The target was a Young's modulus of 24 GPa, within 1 GPa, among 12 crystals that contain bromine. Calculations used PBEsol in GPAW, one candidate at a time. Values of mean nearest-neighbour distance for all candidates were available from earlier calculations and are tabulated below.

```
candidate           mean nearest-neighbour distance (Å)
Cu2BrCl (P3m1)                                     2.32
NaSn2AsBr2 (P-6m2)                                 2.93
Tl2IBr (P4/mmm)                                    3.37
CsScBr2Cl (P4/mmm)                                 2.82
Na3AgBr4 (Pm-3m)                                   2.92
CsSn2AsBr2 (P-6m2)                                 3.14
Cs3I2Br (Cmmm)                                     3.78
MnInBr3 (R3m)                                      2.71
Cs3I2Br (P4/mmm)                                   3.81
CsPbBrCl2 (P4/mmm)                                 3.07
InBr (CsCl type)                                   3.35
TiBr2 (fluorite)                                   2.82
```

For crystals that contain bromine, earlier results indicated that the Young's modulus was mostly lower when the mean nearest-neighbour distance was larger. Candidates were picked on that basis.

Candidate 1, Cu2BrCl, gave a Young's modulus of 32 GPa. Since the value exceeded the target, MnInBr3 was chosen for its larger mean nearest-neighbour distance of 2.71 Å. Its result was 32 GPa. The result lay above the target. The next candidate, NaSn2AsBr2, had a larger mean nearest-neighbour distance (2.93 Å) and gave 36 GPa. With NaSn2AsBr2 the result moved away from the target, contrary to the rule of thumb. More than the mean nearest-neighbour distance was involved, so the search went on. Since the value exceeded the target, InBr was chosen for its larger mean nearest-neighbour distance of 3.35 Å. Its result was 24 GPa. With this result inside the tolerance, the crystal was identified and no further candidates were examined. The search used four runs.